The question: at which biaxial strain in the (11-20) plane does the c-axis lattice thermal conductivity at 300 K of AlN (wurtzite) reach 321.0 W/(m K), within 2.0 W/(m K)? Calculations with PBEsol in VASP 6.6.1 answer it. Runs are available only at -2.25, -1.5, -0.75 and 0 %.

At 0 %, the first run yields 292.1 W/(m K).

The search starts at the edge of the range of settings. That first value is already too low. So every remaining candidate lies on one side. Next comes −0.75 %. The result is 307.0 W/(m K).

Fitting a straight line to the last two runs gives about −1.45 %. So the next run is at −1.5 %. It gives 321.5 W/(m K).

This meets the target within the tolerance. The search took three runs.

The runs above are summarized in the table below. They appear in the order in which they were made.

```
strain (%)  c-axis lattice thermal conductivity at 300 K (W/(m K))
0                                                            292.1
−0.75                                                        307.0
−1.5                                                         321.5
```